# Finding the share of In replaced by Al that gives Mg5In2 (C2/m) the right volume per atom

At what share of In replaced by Al does Mg5In2 (C2/m) arrive at a volume per atom of 21.665 Å³, give or take 0.090 Å³? The search below answers this with PBE calculations in VASP. Runs are available at 0, 25, 50, 75 and 100 % and at no other settings.

The search begins at 100 %, where the result is 21.483 Å³. The search began at the edge of the range, where the result turned out too low. That narrowed the options to settings on one side only, and the following run, with 50 %, gives 22.425 Å³. The target lies between the results at 50 % and 100 %, so the next run is made at 75 %, which falls between the two. It gives 21.955 Å³. Settings 75 % and 100 % sit next to each other in the available range, and the target of 21.665 Å³ falls between their results. Neither is close enough to count, however. The best that can be offered is 100 %, which gives 21.483 Å³, together with a linear estimate of about 90 % for where the target would be reached.

Gathered in one place, the runs look like this, listed from first to last.

```
share replaced (%),volume per atom (Å³)
100,21.483
50,22.425
75,21.955
```